**A search over share of Ti replaced by Ta for the wanted density of Ti2ZnSi (Pmmm)**

Take Ti2ZnSi (Pmmm). We change its share of Ti replaced by Ta until the density is 7.13 g/cm³, within 0.30 g/cm³. The calculations are PBEsol, done in VASP 6.6.1. The catch is that runs exist for 0, 25, 50, 75 and 100 % and for nothing in between.

The first run is at 50 %. It gives 9.04 g/cm³.

That is too high. One run does not tell us which way to go, so we try 25 %. It gives 7.28 g/cm³. This is close enough to 7.13 g/cm³. We are done, after two runs.